## The pressure at which CsF (rock salt) reaches a target volume per atom

We search for the pressure that sets the volume per atom of CsF (rock salt) to 26.16 Å³ within 0.20 Å³. Each run uses AM05 in Quantum ESPRESSO. Calculations are available only at 0, 1, 2, 3 and 4 GPa.

The initial setting is 0 GPa. It yields 27.65 Å³.

The result to date is too high. The next step follows from the fact that pressure lowers the volume per atom. Setting 2 GPa gives 25.58 Å³.

A linear estimate places the target near 1.4 GPa. The closest available setting is 1 GPa. The run gives 26.50 Å³.

The target of 26.16 Å³ lies between the results for 1 GPa and 2 GPa. These are neighbouring settings. Neither result lies within the tolerance. The closest is 1 GPa, with 26.50 Å³. Linear interpolation reaches the target at about 1.4 GPa.